The electron affinity across films that contain cadmium: a search for a set value

This search looks for a crystal with an electron affinity of 1.981 eV, within 0.060 eV, among 10 films that contain cadmium. Each candidate is calculated separately with PBEsol as implemented in the unnamed plane-wave code. The mean nearest-neighbour distance of each candidate is known from earlier calculations and is listed below.

```json
[
  {"candidate": "Zn3CdO4(11-20)", "crystal structure": "P3m1", "film": "4.9 Å", "mean nearest-neighbour distance (Å)": 1.920},
  {"candidate": "MgZn2Cd2Te5(11-20)", "crystal structure": "R3m", "film": "4.5 Å", "mean nearest-neighbour distance (Å)": 2.631},
  {"candidate": "ZnCdTe2(11-20)", "crystal structure": "P3m1", "film": "11.0 Å", "mean nearest-neighbour distance (Å)": 2.646},
  {"candidate": "Cd4Se3S(010)", "crystal structure": "Cm", "film": "8.5 Å", "mean nearest-neighbour distance (Å)": 2.536},
  {"candidate": "Cd4TeS3(11-20)", "crystal structure": "R-3m", "film": "7.8 Å", "mean nearest-neighbour distance (Å)": 2.571},
  {"candidate": "ZnCd2S3(100)", "crystal structure": "C2", "film": "12.0 Å", "mean nearest-neighbour distance (Å)": 2.369},
  {"candidate": "Cs4CdAsP(11-20)", "crystal structure": "R3m", "film": "15.5 Å", "mean nearest-neighbour distance (Å)": 3.039},
  {"candidate": "CdSiP2(110)", "crystal structure": "I-42d", "film": "10.0 Å", "mean nearest-neighbour distance (Å)": 2.296},
  {"candidate": "CdPbSeS(11-20)", "crystal structure": "R3m", "film": "10.4 Å", "mean nearest-neighbour distance (Å)": 2.599},
  {"candidate": "MgZnCdO3(010)", "crystal structure": "Cm", "film": "10.0 Å", "mean nearest-neighbour distance (Å)": 1.962}
]
```

Earlier results show that for films that contain cadmium the electron affinity is mostly smaller when the mean nearest-neighbour distance is larger. The choice of candidates follows this trend.

For the first candidate, MgZn2Cd2Te5(11-20), the electron affinity comes out as 3.209 eV. With the value too high, the next choice is Cs4CdAsP(11-20), whose mean nearest-neighbour distance of 3.039 Å is larger. The calculation gives 1.973 eV. The result agrees with the target of 1.981 eV within the tolerance, and this crystal is therefore the one that was sought.